## The strain along [100] under uniaxial stress at which Ge2SnPb (P-4m2) reaches a given volume per atom

We seek the strain along [100] under uniaxial stress at which Ge2SnPb (P-4m2) has a volume per atom of 30.521 Å³, to within 0.010 Å³, and determine it with MACE-MPA-0 calculations in MACE 0.3.16. Only a discrete set of settings can be examined here, namely -0.75, 0, +0.75 and +1.5 %.

The search starts at 0 %, where the calculation gives 30.336 Å³. It helps here to recall that stretching a crystal usually gives it more volume. The value obtained so far is too low, so the next run uses +0.75 %, on the side this indicates, and yields 30.425 Å³. By a linear estimate from the two latest runs the target lies at about +1.56 %, so the next run is made at +1.5 %, the nearest setting available. It gives 30.514 Å³. The result meets the target of 30.521 Å³ within the tolerance, which ends the search after three runs.